The search covers 9 crystals that contain indium, with the goal of a band gap of 0.63 eV to within 0.07 eV. Candidates are calculated one by one with PBEsol as implemented in the unnamed plane-wave code.

The table below lists the shortest interatomic distance of each candidate, taken from earlier calculations.

| candidate | structure | shortest distance (Å) |
|---|---|---|
| AlZnInO4 | R3m | 1.88 |
| Ti3InN | Pm-3m | 2.08 |
| Ti2InB2 | P-6m2 | 1.76 |
| InSb | wurtzite | 2.82 |
| InPd2 | Pnma | 2.70 |
| In2S3 | corundum | 2.56 |
| InP | Pm-3n | 2.56 |
| Zn3In2O6 | R3m | 1.93 |
| InHO2 | Pnnm | 1.22 |

Earlier results for crystals that contain indium indicate that the shortest interatomic distance and the band gap mostly move in opposite directions. Candidates with a larger shortest interatomic distance are therefore expected to have a smaller band gap. Starting with Ti3InN, the search obtains a band gap of 0.00 eV. The result lies below the target, so the search turns to AlZnInO4, whose shortest interatomic distance of 1.88 Å is smaller. Its calculated value is 1.80 eV. A straight line fitted to the previous two results reaches the target at a shortest interatomic distance of about 2.01 Å. Of those not yet calculated, Zn3In2O6 (1.93 Å) comes nearest and yields 0.58 eV. This crystal meets the target of 0.63 eV within the tolerance, and the search ends after three runs.